My aim was to find the pressure for which the lattice parameter c of Si4SnC5 (I-4m2) comes to 22.8532 Å with an accuracy of 0.0300 Å. I did this with GFN1-xTB in tblite 0.8.0. Runs were possible only at 0, 5, 10 and 15 GPa, so I had to choose from these values.

I began with a run at 10 GPa, which gave 22.4687 Å. The value so far was too low. Since pressure usually shortens the lattice parameters, I moved to 0 GPa, which gave 22.8642 Å. Since this lies within the tolerance, I took it as the final result and stopped. If I interpolate between the runs, exactly 22.8532 Å would be reached at about 0.28 GPa.